Among 11 crystals that contain hafnium, we look for a bulk modulus of 254.0 GPa, give or take 6.0 GPa. The candidates are calculated one after another using PET-OMAD-S in UPET.

Here is the formation energy of each candidate, as found in earlier calculations.

```
candidate     structure  formation energy (eV/atom)
Hf3TiAlSi3           Pm                     −0.7562
Hf5Nb                Cm                      0.0744
Zr2Hf2CN3          C2/m                     −1.7635
ZrHfN2             R-3m                     −1.9679
HfTiVN3           P-3m1                     −1.6548
HfTiSi4            Amm2                     −0.6624
Hf6NbC4N3           R3m                     −1.3277
HfSi2Ge2SnN8         P1                     −0.5615
Zr2HfNb2N5          R3m                     −1.6524
HfWS4              Imma                     −1.0203
ZrHfTa2W2          Pmma                     −0.0546
```

Earlier results for crystals that contain hafnium show that those with a higher formation energy mostly have a lower bulk modulus. We use this to guide the choice. Our first calculation is for ZrHfTa2W2, and it gives a bulk modulus of 173.8 GPa. The value falls short, so we look for a lower formation energy. Hf3TiAlSi3 has −0.7562 eV/atom and gives 135.3 GPa. The rule of thumb does not hold for Hf3TiAlSi3, whose result moved away from the target. Other factors besides the formation energy matter, so we carry on. We need to go up, so we try a lower formation energy: ZrHfN2 at −1.9679 eV/atom, which gives 252.8 GPa. That matches the target of 254.0 GPa, so this is the crystal we were looking for, found after three runs.